An elastic constant C12 of 145.93 GPa, within 7.00 GPa, is the target. The 14 candidates are crystals that contain gold, and each is calculated individually with PBEsol in VASP.

Earlier calculations provide the formation energy of the candidates. The following table summarises them.

```
candidate	structure	formation energy (eV/atom)
NbAu7	Im-3m	0.1701
AuRu	WC type	0.5152
CuAu3	Cu3Au type	-0.0288
Cu3Au	Cu3Au type	-0.0492
GaAuTe2	I-42d	-0.1817
GaCoAgAu	P4mm	-0.0243
InAuPd2	P3m1	-0.0596
CaAuAs	P6_3/mmc	-0.8854
RbAu3Se2	P-3m1	-0.3693
InAuO2	R-3m	-1.0360
AuC6	P6/mmm	0.4102
AuPt	R-3m	0.0268
AuPt3	Cu3Au type	0.0554
Zn2AgAu	Heusler	-0.1643
```

Within crystals that contain gold, earlier results show a trend. Those whose formation energy is higher mostly have an elastic constant C12 that is higher. This trend guides which candidate is taken next. Beginning with InAuPd2, the calculated elastic constant C12 is 125.39 GPa. Being below the target, this calls for a candidate with a higher formation energy. AuPt3, at 0.0554 eV/atom, gives 229.16 GPa. A straight line through the last two results puts the target at a formation energy of about −0.0368 eV/atom. Of the crystals left, CuAu3 comes nearest (−0.0288 eV/atom) and gives 157.78 GPa. The result is above the target. The next candidate, Cu3Au, has a lower formation energy of −0.0492 eV/atom and gives 147.30 GPa. The target was 145.93 GPa, and this result lies within the tolerance. This crystal is therefore the one that was sought.